The task is to find, among 13 crystals that contain silicon, a crystal whose elastic constant C33 is 191.3 GPa within 20.0 GPa. The calculations use SevenNet-l3i5 in SevenNet 0.13.0. They are done one candidate at a time.

For each candidate, earlier calculations provide the volume per atom. These values are collected below.

```
candidate           volume per atom (Å³)
GdNiRuSi2 (I-4m2)                  16.13
Si3GeSn2 (P3m1)                    25.41
ZrNbSi2O8 (I-4m2)                  11.07
Pd2Si (P6_3/mmc)                   14.54
Ru4SiGe3 (R3)                      14.42
Ca6SiGeO2 (P4/mmm)                 21.17
Cu2SiO4 (I4_1/amd)                 11.09
TiSi2SnC2 (P3m1)                   15.33
LuNbSi2O8 (I-4m2)                  11.10
NaAlSi (P4/nmm)                    20.81
Mg4SiSnO8 (P3m1)                   11.66
Hf3W3Si2C4 (P3m1)                  13.37
Si5Ge6Sn (P3m1)                    23.20
```

The trend holds within crystals that contain silicon. Earlier results link a larger volume per atom to a lower elastic constant C33 in most cases. So the volume per atom guides the choice.

1. Starting with ZrNbSi2O8, we obtain 463.3 GPa.
2. The result is too high. Ca6SiGeO2 has a larger volume per atom, namely 21.17 Å³. It comes out at 119.7 GPa.
3. The result is too low. NaAlSi has a smaller volume per atom, namely 20.81 Å³. It comes out at 54.4 GPa.
4. The rule of thumb does not hold for NaAlSi. Its result moved away from the target. Clearly, the volume per atom is not the only factor. We are below the target. We pick a crystal with a smaller volume per atom. That is GdNiRuSi2, with 16.13 Å³, and it gives 201.1 GPa.

The target was 191.3 GPa. This crystal meets it, so the search stops here.